The minimum direct gap of GaB5P2N4 (Cm) and the pressure that delivers it

The question is simple: for which pressure does the minimum direct gap of GaB5P2N4 (Cm) come to 1.58 eV, within a margin of 0.01 eV? Calculations with PBE+D3(BJ) in VASP supply the answer. Only certain settings are open to the calculations here, namely 0, 0.5, 1 and 2 GPa.

We begin at 0 GPa, which yields 1.41 eV. The search began at an extreme setting, and the result came out too low. That leaves settings on one side only. Trying 0.5 GPa next gives 1.47 eV. If the last two results are joined by a straight line, the target lies at about 1.42 GPa. The nearest setting available, 1 GPa, gives 1.52 eV. A straight line through the last two runs reaches the target at about 1.60 GPa. The nearest available setting is 2 GPa, which gives 1.59 eV. That is within the tolerance, so the search stops here.